For TaNO (C2/m), the share of Ta replaced by Nb is varied until the mean nearest-neighbour distance comes within 0.0010 Å of 1.9378 Å. All runs use PBEsol in VASP 6.6.1. The settings that can be computed are 0, 25, 75 and 100 %.

First run: 1.9471 Å at 0 %. The search began at the end of the range. That first value was too high. So the remaining settings all lie on one side. Next comes 25 %, which gives 1.9447 Å. A linear estimate from the last two runs puts the target near 97 %. The run is made at 100 %, the closest available setting. The result is 1.9279 Å. A straight line through the last two runs reaches the target at about 56 %. The nearest available setting is 75 %. It gives 1.9382 Å. The result meets the target within the tolerance. No further runs are needed.